Exercise: which of 10 crystals of space group Cmc2_1 has a band gap of 2.53 eV, within 0.10 eV? The band gap is calculated with PBE+D3 in GPAW, one candidate at a time. The crystal structures were relaxed beforehand with PBE.

The table lists the known mean atomic mass of each candidate.

| candidate | mean atomic mass (u) |
|---|---|
| MgZnCdS3 | 49.7 |
| GeSn3C2 | 75.5 |
| AlGa2N3 | 34.7 |
| CsKTe3 | 111.0 |
| Ge2N2O | 37.9 |
| Si2N2O | 20.0 |
| MgZnCdS2O | 47.0 |
| Ga2InN3 | 49.4 |
| Si3GeC2 | 30.2 |
| MgZnCdO3 | 41.7 |

Earlier results for crystals of space group Cmc2_1 show that those with a higher mean atomic mass mostly have a smaller band gap. We use this to choose the next candidate.

For Si2N2O, the first candidate, we get 5.04 eV. The value is above the target. The next candidate should have a higher mean atomic mass. We take MgZnCdS3, whose mean atomic mass is 49.7 u. The result is 1.91 eV. A linear estimate from the last two results gives a mean atomic mass of about 43.8 u. Among the crystals left, MgZnCdO3 is nearest, at 41.7 u. There we get 0.95 eV. For MgZnCdO3 the value moved the wrong way. The rule of thumb fails here. The mean atomic mass alone does not decide the result. We continue. We are too low. A crystal with a lower mean atomic mass should help. AlGa2N3 has 34.7 u and gives 2.58 eV. Done. AlGa2N3 gives 2.58 eV, which meets the target of 2.53 eV.